We searched 8 crystals that contain titanium for one with a longitudinal speed of sound of 7.8 km/s, within 0.1 km/s, calculating the longitudinal speed of sound of each candidate in turn with MACE-MPA-0 in MACE 0.3.16. The following table lists the mean atomic mass, already known for each candidate.

```
candidate,mean atomic mass (u)
Hf2TiC2N (I4mm),73.8
TiCo2Ir (P4/mmm),89.5
TiSiSn2O8 (C2/m),36.8
Ti3NbO8 (Cmmm),30.4
HfTiN (Pmn2_1),80.1
Ti2Sn3O10 (P4_2/mnm),40.8
TiCo3Ru3Mo (P-4m2),78.0
Ti4C3N (Pm-3m),30.2
```

The choice of the next candidate followed earlier results for crystals that contain titanium, in which a higher mean atomic mass was mostly accompanied by a lower longitudinal speed of sound.

The first candidate was Ti4C3N, whose longitudinal speed of sound came out at 10.7 km/s. That was too high, so a crystal with a higher mean atomic mass came next: Hf2TiC2N, whose mean atomic mass was 73.8 u. It gave 7.1 km/s. The result was below the target, and we moved to a lower mean atomic mass with Ti2Sn3O10 (40.8 u), which gave 7.2 km/s. The value fell short of the target, so the search turned to a crystal with a lower mean atomic mass, Ti3NbO8 at 30.4 u. The result was 7.8 km/s. This crystal met the requirement, and no further candidates were checked.